# Search for a target minimum direct gap among crystals of three elements

A crystal with a minimum direct gap of 2.7 eV within 0.1 eV is sought among 9 crystals of three elements. The calculations, performed one candidate at a time, employ PBE in VASP.

For each candidate, the mean nearest-neighbour distance has been determined in earlier calculations. These values are collected below.

```
candidate,mean nearest-neighbour distance (Å)
GeTe2O6 (P2_1/c),1.9115
ZnHgS2 (P3m1),2.4376
Sc5In2N7 (I4/mmm),2.2533
Y3AlN4 (C2/m),2.3054
Bi2SeO2 (I4/mmm),2.5381
Mg3ZnTe4 (P-43m),2.7440
Mg7CdO8 (P2/m),2.1299
KAuO2 (Cmcm),2.1979
SiGeO4 (P-42_1m),1.8041
```

For crystals of three elements, prior data suggest that the mean nearest-neighbour distance and the minimum direct gap move in opposite directions: a larger mean nearest-neighbour distance mostly coincides with a smaller minimum direct gap. This relation is used to guide the search.

We begin with Sc5In2N7, for which the minimum direct gap comes out as 0.3 eV. The value lies below the target. The next candidate, SiGeO4, has a smaller mean nearest-neighbour distance of 1.8041 Å and gives 2.6 eV. Accordingly, this is the crystal in question, and the search ends here.